The question addressed here is what strain along the line at right angles to a shortest lattice vector under uniaxial stress gives WTe2 (single layer) a minimum direct gap of 1.42 eV, allowing a deviation of 0.01 eV. It is answered by calculations with r2SCAN in GPAW 26.7.0. The geometries were taken from an earlier relaxation performed with PBEsol. Only the following settings can be computed: -1.6, -0.8, 0, +0.8 and +1.6 %.

The value obtained at 0 %, the starting point, is 1.34 eV. The result lies too low, and one run alone does not indicate the direction of change. A second calculation at +0.8 % yields 1.30 eV. Fitting a straight line to the two most recent points suggests about -1.60 %. The closest setting that can be used is -1.6 %, where the result is 1.43 eV. As this lies within the tolerance around the target value, 1.42 eV, the search stops here after three runs.